Which strain along [001] under uniaxial stress gives PbTiO3 (P4mm) an elastic constant C33 of 48 GPa, within 1 GPa? Each run is a PBEsol calculation in Quantum ESPRESSO. Calculations can be done at -1.5, -0.75, 0, +0.75 and +1.5 % only.

First run at +1.5 %: 41 GPa. With the first run at one end of the range and its value too low, there is only one direction left to search. 0 % comes next and yields 56 GPa.

Drawing a straight line through the last two results gives about +0.80 %. +0.75 % is the nearest setting and yields 48 GPa. This is within the tolerance, so the search ends.